Using PBEsol+D3 in GPAW, we looked for the pressure at which the lattice parameter a of CaAl2 (cubic Laves) comes to 7.898 Å, allowing a deviation of 0.004 Å. The available runs are restricted to 0, 0.5, 1 and 2 GPa, and intermediate settings were not computed.

We started at 1 GPa, which gives 7.853 Å.

Given that pressure usually shortens the lattice parameters, a value that is too low points toward 0 GPa, and the run there gave 7.895 Å.

That is close enough to the target, 7.898 Å, and the search stops here after two runs.